We ask at which share of Br replaced by I the ionisation energy of ZnSnBr6 (single layer) reaches 6.22 eV, within 0.04 eV. PBEsol calculations in GPAW 26.7.0 answer this. Calculations are available only at 0, 33.3, 66.7 and 100 %.

We start at 0 %. This gives 7.07 eV.

The search began at an end of the available settings. That result exceeds the target. The next candidate is 66.7 %, on the only side left. It yields 6.33 eV.

Still short of the target. A run further on, at 100 %, yields 6.14 eV.

Between the neighbouring settings 66.7 % and 100 %, the result passes through the target of 6.22 eV. Neither setting is within the tolerance. The nearest result is 6.14 eV at 100 %. By linear interpolation, the target would be reached at about 86 %.

A full list of the runs, in order, is given below.

```
share replaced (%)  ionisation energy (eV)
0                                     7.07
66.7                                  6.33
100                                   6.14
```